# Finding the biaxial strain in the (110) plane that gives a target mean nearest-neighbour distance for Cu2ZnSnSe4 (I-42m)

The aim is the biaxial strain in the (110) plane at which Cu2ZnSnSe4 (I-42m) has a mean nearest-neighbour distance of 2.413 Å (tolerance 0.002 Å). Runs were done with r2SCAN+D3(BJ) in the unnamed code. Only -2, -1, 0, +1 and +2 % can be run, and nothing in between.

A first run at 0 % yields 2.424 Å.

Current result: too high. Stretching a crystal usually moves its atoms apart, so the correction points one way, and -1 % is the next run. It gives 2.413 Å. That is within the tolerance of the target, so the search stops here after two runs.